Which pressure gives Cu2O (Pn-3m) a volume per atom of 11.980 Å³, within 0.030 Å³? To find out, we calculate the volume per atom with PBEsol+D3(BJ) in GPAW at several settings. The choice is restricted to 0, 3, 6 and 9 GPa, since these are the only settings at which a run can be made.

Starting at 0 GPa, we find 12.450 Å³.

So far the value is too high. Physics gives a clear hint here: pressure lowers the volume per atom. Following that hint, we move to 3 GPa and obtain 12.199 Å³.

Drawing a straight line through the last two results, we expect the target at roughly 5.6 GPa. We run at 6 GPa, the closest available setting, and obtain 11.974 Å³.

The search is finished, since this value is close enough to 11.980 Å³. It took three runs.